Using VASP with PBE+U, we go through 11 crystals of space group P6_3mc, one at a time, to find a volume per atom of 14.32 Å³ within 0.70 Å³.

For every candidate, the mean atomic mass is already known and listed here.

| candidate | mean atomic mass (u) |
|---|---|
| Mg2Cr3O8 | 26 |
| Rb6NiO4 | 58 |
| Eu2FeSb2 | 121 |
| Sr3FeRe2O9 | 56 |
| Na6MnO4 | 23 |
| Rb3K3NiO4 | 45 |
| K6NiO4 | 32 |
| RbCrS2O6 | 30 |
| Ba3Cr2SnO9 | 52 |
| Cs6NiO4 | 84 |
| Cs3K3MnO4 | 58 |

Earlier results give us a hint for crystals of space group P6_3mc. Those whose mean atomic mass is higher mostly have a volume per atom that is larger, so we pick candidates with that in mind.

1. For K6NiO4, the first candidate, we obtain 19.26 Å³.
2. Since the result is above the target, we pick a crystal with a lower mean atomic mass, namely Na6MnO4 (23 u). It gives 14.18 Å³.

This is close enough, so the search ends with this crystal after two runs.